Finding a target bulk modulus among crystals of two elements

This section describes a search among 10 crystals of two elements for a bulk modulus of 109.2 GPa, allowing 5.0 GPa. Candidates are calculated one at a time with PBE in VASP 6.6.1.

For each candidate, the mean nearest-neighbour distance is already known from earlier calculations, and we list it below.

| candidate | structure | mean nearest-neighbour distance (Å) |
|---|---|---|
| AlSb | rock salt | 2.8807 |
| SnC7 | P-43m | 1.7178 |
| Si9Sn | R3m | 2.3837 |
| NiF2 | rutile | 2.0264 |
| PbF2 | fluorite | 2.5958 |
| NbH2 | fluorite | 1.9728 |
| CoSb2 | Pa-3 | 2.5813 |
| Ga2O3 | C2/m | 1.8897 |
| GeSe | R3m | 2.6737 |
| ZrZn3 | Fm-3m | 2.7753 |

Among crystals of two elements, a larger mean nearest-neighbour distance mostly goes with a lower bulk modulus, as earlier results show. This tells us which candidates to try first.

Our first calculation is for Ga2O3, and the result is 155.1 GPa.

We are above the target, so a crystal with a larger mean nearest-neighbour distance comes next. For NiF2, with 2.0264 Å, the value is 110.5 GPa.

Since the result falls within the tolerance, the search ends with this crystal.